## Effective electron mass across a set of crystals of three elements

Among 11 crystals of three elements, a crystal with an effective electron mass within 0.1 mₑ of 0.7 mₑ is sought. Each candidate is calculated in turn with r2SCAN+rVV10, using VASP. Before these calculations, all structures had been relaxed with r2SCAN.

Earlier calculations give the minimum direct gap for every candidate, as shown in the following table.

```
candidate         structure  minimum direct gap (eV)
ZnGeO2                 R-3m                    0.890
HfPbO3     cubic perovskite                    2.882
InAgS2                I-42d                    0.768
CsPbBr3                Pnma                    3.352
Sc5Al3N8              P-6m2                    2.398
Hf3Ge3N8                P-6                    2.006
WPbO4                 P2_13                    4.833
Si5SnC6                  R3                    2.980
Y12SiO20                I23                    3.438
Al2CO                  R-3m                    1.186
ScAlO3                  R32                    5.041
```

Earlier results for crystals of three elements show that those with a larger minimum direct gap mostly have a larger effective electron mass. This trend guides the choice of candidates.

For the first candidate, Hf3Ge3N8, the effective electron mass comes out as 0.3 mₑ. Being below the target, this calls for a larger minimum direct gap. Sc5Al3N8, at 2.398 eV, gives 0.6 mₑ. The crystal matches the target value 0.7 mₑ within the tolerance, which ends the search.